Target: a band gap of 3.92 eV (tolerance 0.01 eV) for GaN (wurtzite), adjusted through the pressure. Method: PBE0@PBE, GPAW 26.7.0. All crystal structures were relaxed beforehand with PBEsol. The computed settings are restricted to 0, 1.5, 3, 4.5 and 6 GPa.

At 0 GPa, the first calculation yields 3.85 eV. An end setting was used first and its value is too low. Only one side is left to search, and 3 GPa comes next, with 3.98 eV.

Drawing a straight line through the last two points places the target at about 1.6 GPa. The run at 1.5 GPa, the nearest available setting, gives 3.92 eV. This value lies within the tolerance of the target, and the search stops here.